We calculate the mean nearest-neighbour distance of 10 crystals that contain yttrium one after the other with PET-OMat-S in UPET, until a value lies within 0.03 Å of 2.34 Å. Known values of mean atomic mass for all candidates:

```json
[
  {"candidate": "Y3Sc2InN6", "structure": "P3m1", "mean atomic mass (u)": 46.3},
  {"candidate": "Y2Mo2O7", "structure": "Fd-3m", "mean atomic mass (u)": 43.8},
  {"candidate": "LaYRh2As2", "structure": "Pmm2", "mean atomic mass (u)": 97.2},
  {"candidate": "YAl2GaN4", "structure": "P-42m", "mean atomic mass (u)": 33.6},
  {"candidate": "Na3YCl6", "structure": "R-3", "mean atomic mass (u)": 37.1},
  {"candidate": "YTe", "structure": "WC type", "mean atomic mass (u)": 108.3},
  {"candidate": "YAl3NiPd", "structure": "P6_3/mmc", "mean atomic mass (u)": 55.8},
  {"candidate": "YP6", "structure": "Pm-3m", "mean atomic mass (u)": 39.2},
  {"candidate": "YCrO3", "structure": "Pnma", "mean atomic mass (u)": 37.8},
  {"candidate": "YV3Mn3Ge6", "structure": "P6mm", "mean atomic mass (u)": 64.8}
]
```

Among crystals that contain yttrium, a higher mean atomic mass has mostly gone with a larger mean nearest-neighbour distance in earlier results, and the search uses this as a guide.

1. We start with YV3Mn3Ge6: 2.57 Å.
2. Above target, so the search moves to Y3Sc2InN6, with a lower mean atomic mass (46.3 u), and obtains 2.36 Å.

The search therefore ends: this is the crystal sought.